The volume per atom of MnMoGe2 (P2_1) should come to 14.698 Å³, within 0.040 Å³. The biaxial strain in the (001) plane that achieves this is sought with PBE in VASP 6.6.1. The available settings are -2, -1, 0, +1 and +2 %, and nothing in between can be run.

At 0 %, the first result is 14.888 Å³. Because stretching a crystal usually gives it more volume, a value that is too high calls for a move toward -2 %. There the result is 14.504 Å³. A straight line through the last two runs reaches the target near -1.0 %. The nearest available setting is -1 %, which gives 14.693 Å³. Close enough to 14.698 Å³. The search stops after three runs.